The question is at which share of Mg replaced by Cd the density of MgZnO2 (Pm) reaches 5.1 g/cm³, within 0.1 g/cm³. I answer it with PBE calculations in VASP 6.6.1. The protocol allows runs at 0, 33.3, 66.7 and 100 % and at no other settings.

I begin with a run at 100 % and obtain 7.3 g/cm³.
Because the starting setting was already at the edge of the range and its result was too high, the search can only move in one direction. I take 66.7 % and obtain 6.4 g/cm³.
I estimate the target at about 19 % with a straight line through the previous two runs. Running at 33.3 %, the nearest setting, I obtain 5.9 g/cm³.
The direction was right, but the step too short. At 0 %, further on, the result is 5.1 g/cm³.
This is within the tolerance, so I stop here.